Choosing the pressure that gives AlRu (CsCl type) a wanted Fermi velocity

This search concerns AlRu (CsCl type) and its Fermi velocity. The target is 5.75 ×10⁵ m/s, with a tolerance of 0.02 ×10⁵ m/s. The setting to vary is the pressure, and the runs use r2SCAN in GPAW. The only settings that can be computed are 0, 3, 6 and 12 GPa.

At 12 GPa, the first run gives 6.08 ×10⁵ m/s. With the starting setting at the edge of what is available and its result above the target, the search can only proceed in one direction. It moves to 3 GPa, where the calculation returns 5.83 ×10⁵ m/s.

The last two runs define a straight line. That line meets the target at about 0.1 GPa. The next run is at the nearest available setting, 0 GPa, and gives 5.75 ×10⁵ m/s. The result falls inside the tolerance. The search is complete.